Finding a crystal with a given formation energy among crystals of space group Fmmm that contain silicon

The question here is which of 8 crystals of space group Fmmm that contain silicon has a formation energy of -0.4779 eV/atom, within 0.0100 eV/atom. The formation energy is calculated with HSE06 in the unnamed plane-wave code, one candidate at a time.

The mean nearest-neighbour distance of each candidate is known from earlier calculations and is listed below.

| candidate | mean nearest-neighbour distance (Å) |
|---|---|
| TaMoSi | 2.557 |
| ZrMoSi | 2.609 |
| TiMoSi | 2.532 |
| ZrTaSi | 2.670 |
| HfTaSi | 2.657 |
| HfMoSi | 2.608 |
| NbMoSi | 2.561 |
| TaNbSi | 2.599 |

Earlier results for crystals of space group Fmmm that contain silicon show that those with a larger mean nearest-neighbour distance mostly have a lower formation energy. This guides the choice of the next candidate. We start with TaMoSi. Its formation energy is -0.4547 eV/atom. The value is too high, which points to a larger mean nearest-neighbour distance. The next choice, NbMoSi at 2.561 Å, yields -0.4769 eV/atom. The search therefore ends with this crystal.